This record addresses the following question: which of 10 crystals of space group Fmmm has a Debye temperature of 590.98 K, within 10.00 K? The Debye temperature is calculated for one candidate at a time with PET-OMat-S in UPET 0.3.1.

Listed below is the mean atomic mass of each candidate, which is known beforehand.

```
candidate     mean atomic mass (u)
ZrMoSi                          72
NbW4                           166
Hf3Co4Ni2Si6                    70
W6Mo                           171
ReMo2                          126
CoNiB                           43
Fe2Pd                           73
MnFe4Co6Ni5                     58
Nb6W                           106
TaAl2Co                         73
```

In earlier results for crystals of space group Fmmm, the Debye temperature was mostly lower when the mean atomic mass was higher. This tendency is used to select among the candidates.

The search starts with W6Mo, which gives 368.45 K. Too low, so the search moves to a lower mean atomic mass. TaAl2Co, with 73 u, gives 275.17 K. TaAl2Co moved the result away from the target, showing that the mean atomic mass is not all that matters. Since the result is below target, CoNiB is chosen for its lower mean atomic mass of 43 u. It gives 595.36 K. With this result the target of 590.98 K is met within the tolerance, and this crystal is therefore the answer.